Target effective hole mass 0.386 mₑ, tolerance 0.010 mₑ, among 11 crystals that contain cadmium. Calculations one candidate at a time, r2SCAN in VASP.

Minimum direct gap of each candidate, from earlier calculations:

\begin{tabular}{lr}
\hline
candidate & minimum direct gap (eV) \\
\hline
MgCd3S4 (Amm2) & 1.984 \\
CdHgS2 (Cm) & 0.649 \\
Mg3Zn2Cd3S8 (Pm) & 2.427 \\
Cd7Te5SeS (Cm) & 0.927 \\
CdSnSe2 (R3m) & 1.111 \\
Zn2CdO3 (Cmc2\_1) & 0.662 \\
SrCaCd4As4 (C2/m) & 0.684 \\
MgCd2Se2S (P3m1) & 1.349 \\
MgZnCd2O4 (R3m) & 0.715 \\
CaZn6CdS8 (P-42m) & 2.461 \\
LiInCd2Se4 (I-42m) & 1.643 \\
\hline
\end{tabular}

Guide for the search: in crystals that contain cadmium, earlier results pair a larger minimum direct gap mostly with a larger effective hole mass.

1. First run on Cd7Te5SeS: 0.221 mₑ.
2. Since the value is below the target, LiInCd2Se4 follows, with its larger minimum direct gap of 1.643 eV. It gives 0.381 mₑ.

This crystal is the one sought. Search complete.